**Searching crystals that contain indium for a wanted maximum zone-centre phonon frequency without LO shift**

We search 9 crystals that contain indium for a maximum zone-centre phonon frequency without LO shift of 286 cm⁻¹, within 20 cm⁻¹, using vdW-DF-cx calculations in SIESTA 5.4.2, one candidate after another.

Before starting, look at the volume per atom of the candidates, which earlier calculations provide:

| candidate | structure | volume per atom (Å³) |
|---|---|---|
| GaInSbAs | R3m | 29.332 |
| VInP2Br2 | P-6m2 | 23.084 |
| InWO4 | Cmmm | 12.306 |
| GaInS2 | R3m | 24.063 |
| BaIn | CsCl type | 37.182 |
| GaInSe2 | P-6m2 | 27.173 |
| InSe | C2/m | 26.201 |
| ScInCS | P3m1 | 20.794 |
| AlIn2P3 | P-3m1 | 19.553 |

In earlier results for crystals that contain indium, crystals with a larger volume per atom mostly show a lower maximum zone-centre phonon frequency without LO shift. That is the rule used here to select candidates.

Starting with GaInSbAs, the result is 239 cm⁻¹. The result is too low, so the search moves to a smaller volume per atom. For GaInSe2, with 27.173 Å³, the value is 296 cm⁻¹. That is within the tolerance, so this crystal is the answer, found after two runs.